# Tuning the minimum direct gap of Zr2HfGeO8 (I-4) through the biaxial strain in the (001) plane

Our aim is to find the biaxial strain in the (001) plane at which Zr2HfGeO8 (I-4) has a minimum direct gap of 7.218 eV, within 0.010 eV. To this end we carry out a series of GLLB-SC calculations in GPAW 26.7.0. The geometries entering these calculations come from a prior relaxation with PBEsol. In answering this, we are restricted to the settings at which a run can be made, namely -1, -0.5, 0, +0.5 and +1 %.

The first run, at 0 %, gives 7.313 eV.

The value is above the target, but from one run alone we cannot tell in which direction to go. A second run at −0.5 % gives 7.377 eV.

Having gone the wrong way with the last step, we now run at +0.5 %, on the other side, and obtain 7.248 eV.

The direction was right and the step too short, so we continue to +1 % and find 7.181 eV.

No available setting meets the target of 7.218 eV. It lies between the results for +0.5 % and +1 %, which are neighbours, but both miss the tolerance. Of these, +0.5 % comes closest with 7.248 eV, and linear interpolation places the target at about +0.72 %.